**Finding the biaxial strain in the (001) plane that gives ZrHfO4 (Pmmn) a chosen minimum direct gap**

For ZrHfO4 (Pmmn), we look for the biaxial strain in the (001) plane at which the minimum direct gap comes to 4.315 eV, within 0.010 eV. Each run is a calculation with PBEsol in SIESTA. Calculations are available only at the following settings: -3, -2, -1 and 0 %.

We start at 0 % and obtain 4.111 eV. Since the first run already sat at one end of the range of settings and its value was too low, the remaining candidates all lie on one side of it. Of these, -1 % comes next, and it gives 4.179 eV. A linear estimate from the last two runs puts the target at about -3.0 %. The nearest setting we can use is -3 %, and it gives 4.316 eV. With this, the target of 4.315 eV is met within the tolerance, and the search is complete.